**The share of K replaced by Rb required for a chosen longitudinal speed of sound in KH (rock salt)**

The longitudinal speed of sound of KH (rock salt) depends on the share of K replaced by Rb. We seek the setting that gives 3.019 km/s, within 0.070 km/s, using calculations with PBEsol in Quantum ESPRESSO. Calculations are available only at the following settings: 0, 25, 50, 75 and 100 %.

The calculation at 50 %, our starting point, gives 3.515 km/s.

This value is too high. One run alone cannot show which way to go, so we next calculate at 75 %, with the result 3.221 km/s.

Drawing a straight line through the two most recent points, we expect the target at roughly 92 %. The closest setting we can use is 100 %. It gives 2.985 km/s.

The result is within the tolerance, so the target of 3.019 km/s is met and no further runs are needed.